The aim is to find which of 10 crystals of space group P6/mmm has a transverse speed of sound of 2.3 km/s, to within 0.2 km/s. The transverse speed of sound is calculated for one candidate at a time with PET-MAD-S 1.6 in UPET 0.3.1.

Previously calculated values of the volume per atom are as follows for each candidate.

```
candidate,volume per atom (Å³)
BaBi2,40.11
TaB2,9.12
YMg2,26.47
LuRu3Si2,15.51
WO3,14.91
NbB2,9.32
ThZn2,21.53
Ta4Al3,16.45
YPb2,29.05
VB2,7.72
```

Earlier results for crystals of space group P6/mmm show that those with a larger volume per atom mostly have a lower transverse speed of sound, which guides the choice of candidate.

YPb2 is tried first and gives 1.0 km/s. Since this lies below the target, the next candidate is ThZn2, with a smaller volume per atom of 21.53 Å³. It gives 1.9 km/s. Drawing a straight line through the two latest results gives a volume per atom of about 18.19 Å³. Ta4Al3, with 16.45 Å³, is the nearest of those remaining and gives 3.1 km/s. The search ended without a match. Going by the results so far and the rule that guided the search, the wanted crystal should have a volume per atom between 16.45 Å³ and 21.53 Å³, but none of the untried candidates falls within that range. The closest result was that of ThZn2, at 1.9 km/s.